We search for the pressure that brings the band gap of Sc4S3O3 (P2/m) to 0.204 eV ± 0.010 eV. All runs use r2SCAN in VASP. Calculations can be done at 0, 4, 8 and 12 GPa only.

The search begins at 8 GPa, which gives 0.282 eV. This lies above the target. A second setting, 12 GPa, is tried to find the direction. The result is 0.201 eV. This lies within the tolerance. The search stops here, after two runs. For exactly 0.204 eV, interpolation between runs gives a setting of about 11.85 GPa.